This entry searches 12 crystals that contain indium for one with a minimum direct gap of 0.838 eV, within 0.100 eV. Each candidate is calculated in turn with GLLB-SC in GPAW. The crystal structures were relaxed with LDA before these calculations. For every candidate, the mean atomic mass is known in advance. Here it is:

```
candidate,structure,mean atomic mass (u)
In2AsP,P3m1,84
AlInCu2O4,C2/m,42
Sc8AlInN10,P2/m,32
Al3InSb4,P-4m2,85
Sc3GaIn2N6,C2/m,43
GaInO3,P6_3/mmc,47
InCuPI,R3m,84
In3AsP2,P3m1,80
AlIn2As2P,Cm,73
Y3In5N8,Cmm2,60
Y2InN3,P-3m1,56
Al2GaInO6,Cm,33
```

As a guide, earlier results show that crystals that contain indium with a higher mean atomic mass mostly have a smaller minimum direct gap. Starting with Y3In5N8, the calculation gives 2.160 eV. That is too high, so the next candidate has a higher mean atomic mass: In2AsP, with 84 u. It gives 0.854 eV. That is close enough to 0.838 eV, which makes this the crystal the search was after.